We look for the biaxial strain in the (111) plane that brings the electron mean free path at 300 K of LaTe (rock salt) to 6.04 nm, to within 0.09 nm, calculating with r2SCAN in the unnamed plane-wave code. Calculations were possible only at -4.5, -3, -1.5 and 0 %.

Starting with 0 %, we get 4.88 nm.
Our first run used the outermost setting there is, and the value it gave is too low. That leaves just one side to explore, so we move on to -1.5 %, which yields 5.38 nm.
From the last two runs, a linear estimate gives about -3.5 %. We take the nearest available setting, -3 %, and obtain 6.03 nm.
Since the result now agrees with the target within the tolerance, no further runs are needed.

The table below lists all the runs described above, in the order in which they were made.

```
strain (%)  electron mean free path at 300 K (nm)
0                                            4.88
-1.5                                         5.38
-3                                           6.03
```